# Share of Te replaced by Se needed for a target mean nearest-neighbour distance of CdTe (zinc blende)

Which share of Te replaced by Se brings the mean nearest-neighbour distance of CdTe (zinc blende) to 2.6735 Å, within 0.0090 Å? Calculations with PET-MAD-S 1.6+D3(BJ), done in UPET, settle this. Calculations can be done at 0, 25, 50, 75 and 100 % and at no other setting.

At 100 %, the first run gives 2.6413 Å. Run 1 was at an end of the available range. The value was too low. The search continues on the one remaining side. Setting 50 % gives 2.7031 Å. A straight line through the last two runs reaches the target at about 74 %. The nearest available setting is 75 %. It gives 2.6735 Å. This is within the tolerance. The search ends.